Goal: a minimum direct gap of 3.276 eV for BaZrO3 (cubic perovskite), within 0.006 eV, by choice of shear strain between [001] and [110]. The runs are done with PBE in VASP 6.6.1. Only the settings 0, +0.75, +1.5 and +2.25 % are available for runs.

The first run, at +0.75 %, gives 3.359 eV. The result exceeds the target. A second run at +1.5 % is needed to see the trend, and it yields 3.319 eV. A straight line through the last two points hits the target at about +2.31 %. At +2.25 %, the closest available, we obtain 3.278 eV. This falls within the tolerance. The search is complete after three runs.

The table gives each of these runs in the order in which they were carried out.

| strain (%) | minimum direct gap (eV) |
|---|---|
| 0.75 | 3.359 |
| 1.5 | 3.319 |
| 2.25 | 3.278 |